We want to find the biaxial strain in the (0001) plane at which CoCuAgPd (P3m1) has a mean nearest-neighbour distance of 2.5233 Å, allowing a tolerance of 0.0010 Å. The calculations use PBEsol in VASP. We were able to run the calculations at 0, +0.8, +1.6 and +2.4 %, and at no other settings.

The first run, at 0 %, gives 2.4991 Å. Because stretching a crystal usually moves its atoms apart, a result that is too low tells us which side of the range to try next. We therefore choose +0.8 % and obtain 2.5068 Å. From a straight line through the latest two values, the target falls at roughly +2.51 %. Running the nearest setting, +2.4 %, gives 2.5226 Å. The search is therefore complete after three runs.